# Finding the right strain along [001] under uniaxial stress for a chosen mean nearest-neighbour distance in SrS (rock salt)

Calculations with PBEsol, run in ABINIT 10.8.3, are used here to find the strain along [001] under uniaxial stress that brings the mean nearest-neighbour distance of SrS (rock salt) to 2.9765 Å within 0.0006 Å. Here the choice is restricted: a run can be set up at 0, +1, +2 and +3 %, but nowhere else.

A first calculation is made at +3 %. It returns 2.9732 Å. A shortfall at the very edge of the range tells us where not to look. The search therefore continues on the one remaining side with +1 %, which returns 2.9806 Å. A linear estimate puts the target at about +2.1 %. With +2 % as the closest available setting, the calculation returns 2.9768 Å. That meets the target within the tolerance, so no further runs are needed.